Selecting one of the crystals that contain sulfur by its band gap

The search covers 10 crystals that contain sulfur. Target: a band gap of 1.81 eV, within 0.08 eV. Each run is one rev-vdW-DF2 calculation in CP2K for one candidate. The crystal structures were relaxed beforehand with r2SCAN.

Known in advance: the mean atomic mass of each candidate. Here it is:

```
candidate	mean atomic mass (u)
ZnS (wurtzite)	48.7
Hg5TeSeS3 (Imm2)	130.6
MgCd2HgS4 (I-42m)	72.2
Al2TeS (Fmmm)	53.4
TaCu3SeS3 (R3m)	68.3
MgZnSeS (P3m1)	50.2
ZnS (R3m)	48.7
Cd8Se5S3 (R3m)	86.9
TaCu3Se2S2 (Cmm2)	74.2
WCS (C2/m)	76.0
```

In crystals that contain sulfur, mean atomic mass and band gap mostly move in opposite directions: a higher mean atomic mass goes with a smaller band gap. Earlier results show this, and we use it here.

First candidate: ZnS (R3m). Result: 2.00 eV.

Too high. We move to a higher mean atomic mass and pick Al2TeS, whose mean atomic mass is 53.4 u. This gives 0.00 eV.

Too low. We move to a lower mean atomic mass and pick MgZnSeS, whose mean atomic mass is 50.2 u. This gives 1.77 eV.

This crystal meets the target of 1.81 eV. The search ends after three runs.